This search concerns Ga2O3 (R-3c). We want its strain normal to the plane to come to 1.7 %, within 0.2 %, by choosing the biaxial strain in the (0001) plane. Each setting is calculated with r2SCAN in the unnamed code. The runs are limited to -2.4, -1.2, +1.2 and +2.4 %.

At +1.2 %, the first run gives -0.9 %. The last result was too low. The next step follows from the fact that a crystal that is stretched in a plane usually gets thinner across it. We therefore try -1.2 %. The run gives 0.9 %. A linear estimate from the last two runs points to about -2.3 %. We take the nearest setting, -2.4 %. The result is 1.8 %. The value lies within the tolerance. We stop after three runs.